Goal: among 10 crystals of space group P-1, find one whose band gap is 3.22 eV within 0.20 eV. Method: mBJ calculations in VASP, one candidate after another. All structures had first been relaxed with r2SCAN. The properties were then calculated with another method.

For every candidate, the mean atomic mass is already known. It is listed in the table below.

| candidate | mean atomic mass (u) |
|---|---|
| Zr7N4O8 | 43 |
| V2GaInO8 | 35 |
| Ca3CdC4O12 | 24 |
| Mg6ZnCdS8 | 36 |
| LaYH2O4 | 37 |
| ZrSi2GeO8 | 29 |
| HfSi2GeO8 | 36 |
| Zr7As4O8 | 56 |
| Zr7P4O8 | 47 |
| Zn2PHSe5 | 62 |

Among crystals of space group P-1, a higher mean atomic mass mostly goes with a smaller band gap, as earlier results show. We use this to choose among the candidates.

First, Zr7N4O8 is calculated. The result is a band gap of 3.54 eV.

To lower the result, we choose a higher mean atomic mass. The candidate Zr7As4O8 (56 u) gives 0.63 eV.

Linear estimate from the last two results: mean atomic mass about 44 u. The nearest remaining candidate, Zr7P4O8 at 47 u, gives 1.12 eV.

No crystal was found. To see why the search stops, compare two facts. First, the results so far and the search rule require a mean atomic mass between 43 u and 47 u. Second, none of the candidates not yet tried lies in that range. The result nearest to the range was 3.54 eV, for Zr7N4O8.